We looked for the pressure at which the volume per atom of Ti2InC (P6_3/mmc) comes to 14.37 Å³, allowing a tolerance of 0.05 Å³. Each run used PBEsol in the unnamed plane-wave code. Bear in mind that we can only look at 0, 3, 6, 9 and 12 GPa, since those are the settings for which runs can be done here.

A first calculation at 9 GPa yields 13.86 Å³.

The value so far is too low. Since pressure lowers the volume per atom, the next setting to try is 6 GPa, which gives 14.10 Å³.

From the last two runs, a linear estimate places the target at about 2.6 GPa. At 3 GPa, the closest available setting, the result is 14.37 Å³.

That is close enough to the target of 14.37 Å³, and the search ends.